We look for the strain along [0001] under uniaxial stress that brings the uniaxial stress of Hf4TiC2N3 (R3m) to 3.624 GPa (tolerance 0.600 GPa), calculating with PBEsol in the unnamed plane-wave code. The choice is limited to -1.5, -0.75, +0.75 and +1.5 %. Settings in between can't be run.

The first run, at -1.5 %, gives -6.452 GPa. So far the result is too low. We know that more stretching needs more tensile stress. That points to +0.75 %, which gives 3.266 GPa. That is within the tolerance, so the search stops here.